We now ask at which strain along the line at right angles to a shortest lattice vector under uniaxial stress the mean nearest-neighbour distance of ReWSeS3 (single layer) reaches 2.4238 Å, to within 0.0008 Å, and we answer this with calculations using PBE in GPAW. We should keep in mind that runs are possible only at -3, -1.5, 0, +1.5 and +3 %.

We begin at 0 %, where the calculation yields 2.4211 Å.

We know that stretching a crystal usually moves its atoms apart. With the current value too low, this points us toward +3 %, and the run there gives 2.4270 Å.

Fitting a straight line to the last two points, we expect the target at about +1.4 %, so the next run is at +1.5 %, the nearest available setting. It yields 2.4237 Å.

This meets the target of 2.4238 Å within the tolerance, which brings the search to an end.